**Selecting from crystals of three elements by mean nearest-neighbour distance**

Among 9 crystals of three elements, which one has a mean nearest-neighbour distance of 1.7928 Å (within 0.0300 Å)? We compute candidates singly with r2SCAN in VASP 6.6.1. We start from the known mean atomic mass of all candidates:

```json
[
  {"candidate": "ZnGaN2", "structure": "P-4m2", "mean atomic mass (u)": 40.8},
  {"candidate": "Y3InN4", "structure": "C2/m", "mean atomic mass (u)": 54.7},
  {"candidate": "Al3Ga5C6", "structure": "Pm", "mean atomic mass (u)": 35.8},
  {"candidate": "TaNbC", "structure": "P-3m1", "mean atomic mass (u)": 95.3},
  {"candidate": "TaNbS5", "structure": "Pm", "mean atomic mass (u)": 62.0},
  {"candidate": "Mg2PN3", "structure": "Cmc2_1", "mean atomic mass (u)": 20.3},
  {"candidate": "PdIrGe", "structure": "P4/nmm", "mean atomic mass (u)": 123.8},
  {"candidate": "LaLuSe3", "structure": "Pnma", "mean atomic mass (u)": 110.2},
  {"candidate": "Sn4SeS3", "structure": "Pmmm", "mean atomic mass (u)": 81.2}
]
```

Among crystals of three elements, a higher mean atomic mass mostly goes with a larger mean nearest-neighbour distance, according to earlier results. This guides our choice of candidates.

The search begins with ZnGaN2 and obtains 1.9481 Å.

Too high, so we turn to a lower mean atomic mass and pick Mg2PN3 (20.3 u). The result is 1.7766 Å.

This meets the target 1.7928 Å, so this crystal is the one we look for. The search ends after two runs.